The question here is which thickness of a film with (010) faces gives TaW (Cmmm) a density of states near the Fermi level of 1.291 states/eV per atom, within 0.020 states/eV per atom. It is answered by a series of PBE calculations in CP2K. Calculations are available only at the settings 4.6, 6.9, 9.2 and 11.5 Å.

The initial run is made at 11.5 Å and gives 0.801 states/eV per atom. The result of the first run, made at an end of the range, is too low. Only settings on one side are left, and 6.9 Å comes next, giving 0.934 states/eV per atom. The value moved toward the target without reaching it. Continuing in the same direction, a run at 4.6 Å gives 1.280 states/eV per atom. That result is within the tolerance, and the search is complete after three runs.